### Finding the biaxial strain in its plane that gives VReS4 (single layer) its wanted band gap

The task: find the biaxial strain in its plane that gives VReS4 (single layer) a band gap of 2.05 eV, within 0.04 eV. We use HSE06 in Quantum ESPRESSO 7.5. We use crystal structures that r2SCAN relaxed beforehand. Only the settings -2, -1, 0, +1 and +2 % are available for a run, and the search stays within them.

Starting at 0 %, we find 1.65 eV. The value is too low, but one run cannot tell us the direction. So we try -2 % and obtain 2.04 eV. The search ends here, since the result matches 2.05 eV within the tolerance.